The goal is to find the biaxial strain in the (001) plane at which the density of LuCoRh (Imma) comes to 12.521 g/cm³, give or take 0.030 g/cm³. The tool for this is PBEsol, run in the unnamed code. Runs were possible at a fixed set of values, namely -3, -1.5, 0, +1.5 and +3 %.

A first run at 0 % returns 12.203 g/cm³.

The value stands too low at this point. Because stretching a crystal usually lowers its density, the right move is clear. The search goes to -3 %. There it finds 12.511 g/cm³.

That is within the tolerance, so the search ends here.